Target: a volume per atom of 10.344 Å³ for ZnSiN2 (Pna2_1), to within 0.004 Å³, by varying the strain along [100] under uniaxial stress. Calculations were done with r2SCAN in VASP. Calculations can only be run at the following settings: 0, +0.5, +1 and +1.5 %.

Starting at +0.5 %, we obtain 10.320 Å³. The current value is too low. As stretching a crystal usually gives it more volume, +1.5 % is the sensible next step, and it gives 10.374 Å³. Drawing a straight line through the last two results suggests about +0.94 %. The nearest setting we can use is +1 %, giving 10.346 Å³. That meets the tolerance, and the search finishes after three runs.